Task for ZrHf3Se4S4 (P3m1): tune the biaxial strain in the (0001) plane until the effective electron mass hits 0.54 mₑ, within 0.01 mₑ. All runs use PBE+D3(BJ) in VASP 6.6.1. We can run the calculations only at 0, +0.8, +1.6 and +2.4 %.

We start at 0 % and get 0.50 mₑ. Since the first run already uses an extreme setting and its value is too low, the search can only move one way. +1.6 % is next and gives 0.58 mₑ.

A straight line through the last two runs reaches the target at about +0.80 %. The nearest available setting is +0.8 %, and it gives 0.54 mₑ. This meets the target of 0.54 mₑ, so no further runs are needed.